Among 12 crystals that contain nickel, I looked for a longitudinal speed of sound of 6.17 km/s to within 0.09 km/s, calculating one candidate at a time with PET-OMAD-S in UPET. The table below lists the volume per atom for every candidate, taken from earlier calculations.

| candidate | volume per atom (Å³) |
|---|---|
| TaInNi2 (Heusler) | 14.18 |
| Al2NiRu (Heusler) | 12.40 |
| Ni2B (I4/mcm) | 8.49 |
| NiSbS (P2_13) | 16.77 |
| ZrHf3Ni4Sn4 (P-43m) | 18.45 |
| ScNiBi (half-Heusler) | 19.52 |
| NiW2B2 (Immm) | 10.18 |
| TiAlNi2 (Heusler) | 12.37 |
| NiCu2 (Immm) | 10.92 |
| Al2InNi3 (P-3m1) | 12.90 |
| NiIrRu2 (P-6m2) | 12.92 |
| HfGaNi2 (Heusler) | 13.54 |

Earlier results for crystals that contain nickel show that those with a larger volume per atom mostly have a lower longitudinal speed of sound, and I used this to guide my choice.

The search opens with Al2InNi3, whose longitudinal speed of sound turns out to be 5.36 km/s.

The result is below the target, so I picked NiW2B2, whose volume per atom is smaller at 10.18 Å³. It gives 6.25 km/s.

This is the crystal I was looking for, and the search ends after two runs.